**Selecting from crystals that contain niobium by formation energy**

We seek, among 9 crystals that contain niobium, one with a formation energy of -0.3820 eV/atom (tolerance 0.0300 eV/atom). Candidates are calculated one by one with MS0 in VASP 6.6.1.

We begin with the mean nearest-neighbour distance of each candidate, known from earlier calculations.

```
candidate,mean nearest-neighbour distance (Å)
Nb3V3CoRh (R3),2.4937
Nb6As5P (P-62m),2.5829
TaNbN2 (P-6),2.0829
Nb4CN3 (Cmmm),2.1752
TaNbAl10Pt4 (Cmmm),2.6215
NbMo3 (Fm-3m),2.7516
Nb6CoRh (Pm-3),2.6064
TaNbC2 (P-6m2),2.2273
NbWSiC (Pmm2),2.3041
```

For crystals that contain niobium, earlier results show the formation energy is mostly higher where the mean nearest-neighbour distance is larger. That points the way.

We begin with NbMo3, which gives -0.0913 eV/atom. The value is too high. Moving to a smaller mean nearest-neighbour distance, Nb6CoRh (2.6064 Å) gives -0.1765 eV/atom. From the last two results, a straight line places the target at about 2.2562 Å in mean nearest-neighbour distance. We take TaNbC2 (2.2273 Å) and obtain -0.3964 eV/atom. This crystal therefore meets the requirement, which ends the search.